How the pressure controls the lattice parameter a of Ga4AsP3 (Amm2)

Our question concerns Ga4AsP3 (Amm2): what pressure brings its lattice parameter a to 3.84 Å, give or take 0.01 Å? To find out, we run PET-MAD-S 1.6 calculations in UPET. The set of possible settings is fixed: runs can be made at 0, 1.5, 3 and 6 GPa, but not at any other value.

The first calculation, at 0 GPa, yields 3.89 Å. Since the value is too high and pressure usually shortens the lattice parameters, there is no need to test settings on the other side. The next run, at 3 GPa, produces 3.84 Å. This lies within the tolerance of the target, so the search ends here.